The task is to find which of 11 films that contain selenium has an ionisation energy of 5.133 eV, within 0.040 eV. The ionisation energy is calculated for one candidate at a time with optB86b-vdW in VASP. The crystal structures were relaxed beforehand with PBEsol.

The band gap of each candidate is known from earlier calculations and is listed below.

```json
[
  {"candidate": "Sn2SeS(11-20)", "crystal structure": "R-3m", "film": "4.1 Å", "band gap (eV)": 1.2},
  {"candidate": "ZnCdSeS(11-20)", "crystal structure": "R3m", "film": "12.0 Å", "band gap (eV)": 1.4},
  {"candidate": "Mg2SeS(010)", "crystal structure": "Pmmn", "film": "21.3 Å", "band gap (eV)": 2.0},
  {"candidate": "Cd2SeS(11-20)", "crystal structure": "P3m1", "film": "8.4 Å", "band gap (eV)": 1.7},
  {"candidate": "Sr2SeO3(100)", "crystal structure": "–", "film": "10 Å, Se at the surface", "band gap (eV)": 1.3},
  {"candidate": "GeSe2(110)", "crystal structure": "I-42d", "film": "6.1 Å", "band gap (eV)": 1.4},
  {"candidate": "Pb5TeSe4(100)", "crystal structure": "C2/m", "film": "18.9 Å", "band gap (eV)": 0.5},
  {"candidate": "LiAsSe2(110)", "crystal structure": "C2/m", "film": "10.9 Å", "band gap (eV)": 0.5},
  {"candidate": "CdPbSeS(11-20)", "crystal structure": "R3m", "film": "4.1 Å", "band gap (eV)": 1.8},
  {"candidate": "Ga2Se3(010)", "crystal structure": "Cc", "film": "17.5 Å", "band gap (eV)": 1.2},
  {"candidate": "ZnCd4Se2S3(100)", "crystal structure": "Imm2", "film": "4.1 Å", "band gap (eV)": 2.1}
]
```

Earlier results for films that contain selenium show that those with a larger band gap mostly have a higher ionisation energy. This trend guides the choice of candidates here. Starting with ZnCd4Se2S3(100), the result was 6.017 eV. As the value is too high, the search moved to a smaller band gap, choosing Sn2SeS(11-20) (1.2 eV). The calculation gave 4.967 eV. Drawing a straight line through the previous two results pointed to a band gap of about 1.3 eV. Among those left, Sr2SeO3(100) (1.3 eV) was closest. Its result was 5.131 eV. This identifies the crystal in question, and no further candidates were examined.